At which biaxial strain in the (0001) plane does the in-plane stress of SiGe (P-6m2) reach 3.211 GPa, within 0.300 GPa? We answered this with calculations using r2SCAN in GPAW. The available runs are restricted to -1.6, -0.8, +0.8 and +1.6 %, and intermediate settings were not computed.

A first calculation at +0.8 % yields 1.674 GPa. The value so far is too low, and since more stretching needs more tensile stress, the next run moved to +1.6 %, which gave 3.240 GPa.

This is within the tolerance, which ends the search after two runs. An interpolation between the runs puts the point of exactly 3.211 GPa near +1.585 %.